This section determines the biaxial strain in its plane at which NbSe2 (single layer) has a maximum zone-centre phonon frequency without LO shift of 272.22 cm⁻¹, to within 1.00 cm⁻¹, using GFN1-xTB calculations in tblite. I could run the calculations only at the following settings: -0.75, 0, +0.75 and +1.5 %.

My first calculation was made at +1.5 % and gave 251.29 cm⁻¹. At the extreme setting used first, the result came out too low. This left settings on one side only, and the following run, at +0.75 %, gave 258.83 cm⁻¹. From a straight line through the previous two runs, I estimated about -0.58 %. The nearest setting available was -0.75 %, where the value came out as 272.53 cm⁻¹. The result meets the target of 272.22 cm⁻¹ within the tolerance, which ended the search after three runs.

For reference, every run mentioned in this article appears in the table below, in the sequence in which it was made.

| strain (%) | max. phonon at Γ, no LO shift (cm⁻¹) |
|---|---|
| 1.5 | 251.29 |
| 0.75 | 258.83 |
| -0.75 | 272.53 |